Calculations with PBEsol in the unnamed code were used to find which of 10 crystals that contain tin has a width of the top valence band of 0.33 eV, within 0.08 eV. We calculated one candidate at a time. For each candidate, the shortest interatomic distance has been calculated previously. The values are collected below.

| candidate | structure | shortest distance (Å) |
|---|---|---|
| MgSnO3 | R-3 | 2.04 |
| ZnSnO3 | R3c | 1.99 |
| ZnSnN2 | Pna2_1 | 2.04 |
| CsSnI3 | cubic perovskite | 3.06 |
| ZnSnP2 | chalcopyrite | 2.36 |
| CaSnF6 | R-3 | 1.98 |
| SnTeO3 | R3c | 1.95 |
| SnSe | GeS type | 2.73 |
| CaSnS3 | R-3 | 2.55 |
| SnS2 | CdI2 type | 2.56 |

Among crystals that contain tin, a larger shortest interatomic distance mostly goes with a larger width of the top valence band, according to earlier results. We use this to guide the search.

The first calculation, for CsSnI3, gave 2.44 eV. The last result exceeded the target. We therefore moved to a smaller shortest interatomic distance and calculated MgSnO3 (2.04 Å), obtaining 0.29 eV. It is therefore the crystal that was looked for. The search required two runs.